## Pressure as a control on the density of ZrTi3O8 (C2/m)

Calculations with rigid-ion Morse in LAMMPS are used to determine the pressure at which ZrTi3O8 (C2/m) has a density of 4.771 g/cm³, to within 0.010 g/cm³. Calculations are available only at the following settings: 0, 3, 6 and 12 GPa.

Starting at 6 GPa, the result is 4.668 g/cm³. The current value is too low, and the physics offers a clear guide here: pressure raises the density. Following this, the search turns to 12 GPa, where the value is 4.770 g/cm³. The value falls within the tolerance, and the search stops here, having used two runs.